The question addressed here is at which biaxial strain in the (001) plane the density of Mg2ZnCdO4 (Pm) comes to 4.48 g/cm³, allowing a deviation of 0.01 g/cm³. Calculations with PBE, run in VASP 6.6.1, are used to answer it. Runs can be carried out at -1.6, -0.8, 0, +0.8 and +1.6 % and at no other settings.

The search begins at 0 %, where the result is 4.52 g/cm³. The result up to here was too high. Given that stretching a crystal usually lowers its density, the appropriate next setting was +0.8 %, and it gave 4.48 g/cm³. This is within the tolerance of the target, so the search ended here after two runs.